### Finding the biaxial strain in the (001) plane that gives Ti2BrN2Cl (Pmm2) a target volume per atom

Goal of this workflow: a volume per atom of 16.43 Å³ (within 0.03 Å³) for Ti2BrN2Cl (Pmm2), reached by adjusting the biaxial strain in the (001) plane. Each run is an LDA calculation in CP2K. You can choose from -1.5, -0.75, 0, +0.75 and +1.5 %. Other settings cannot be run.

Running at 0 % first, we obtain 16.48 Å³.

The result so far is too high. Since stretching a crystal usually gives it more volume, the next run moves to -0.75 %, which gives 16.34 Å³.

The search ends without a match. The target 16.43 Å³ lies between the results for -0.75 % and 0 %, which are neighbouring settings, but neither result is within the tolerance. The closest is 0 %, with 16.48 Å³. A straight line between the two results reaches the target at about -0.27 %.